To find which of 11 sheets that contain lead has an energy above the bulk of 0.50 J/m², within 0.01 J/m², we run PET-OMat-S+D3(BJ) calculations in UPET on one candidate at a time. Here is the mean nearest-neighbour distance of each candidate, as found in earlier calculations.

| candidate | form | mean nearest-neighbour distance (Å) |
|---|---|---|
| HgPbTe2 | 2 layers | 2.89 |
| SiPbAs2 | single layer | 2.46 |
| SnPbI4 | 2 layers | 3.20 |
| MgPb3I8 | 2 layers | 3.11 |
| CaPb3I8 | 2 layers | 3.18 |
| Sn3PbO4 | single layer | 2.23 |
| ZnPbTe2 | single layer | 2.76 |
| PbI2 | 3 layers | 3.24 |
| CdPbTe2 | single layer | 2.90 |
| SiPbN2 | 2 layers | 1.89 |
| TiPbI3Cl3 | 2 layers | 2.59 |

Earlier results show a rule for sheets that contain lead: if the mean nearest-neighbour distance is larger, the energy above the bulk is mostly lower. The choice follows this rule. First comes CdPbTe2: 0.32 J/m². This lies below the target. A crystal with a smaller mean nearest-neighbour distance comes next, namely Sn3PbO4 (2.23 Å), and the result is 0.50 J/m². So this is the crystal we wanted, found after two runs.